Calculations with PBEsol in VASP are used to determine the pressure at which the mean nearest-neighbour distance of MgGe2SnN4 (Cm) equals 1.85 Å, within 0.01 Å. Calculations are available only at the following settings: 0, 5, 10 and 20 GPa.

At 5 GPa, the first run yields 1.89 Å. It is known that pressure usually brings the atoms closer together. As the value was too high, the search moved to 10 GPa, and the result was 1.87 Å. Not far enough yet, though in the right direction. At 20 GPa, further along, the result is 1.85 Å. This lies within the tolerance of the target value, and the search ends here.